This search concerns HfPdO3 (R-3). We want the strain along [0001] under uniaxial stress at which its density is 8.988 g/cm³, within 0.005 g/cm³. All runs use PET-OMAD-S in UPET. You can run the calculation at 0, +1, +2 and +3 %, but at no other setting.

The search starts at +1 %, with a result of 9.023 g/cm³.

The current value is too high. Because stretching a crystal usually lowers its density, the next setting is +2 %. This run gives 8.989 g/cm³. At +2 % we get 8.989 g/cm³. This meets the target of 8.988 g/cm³. It took two runs.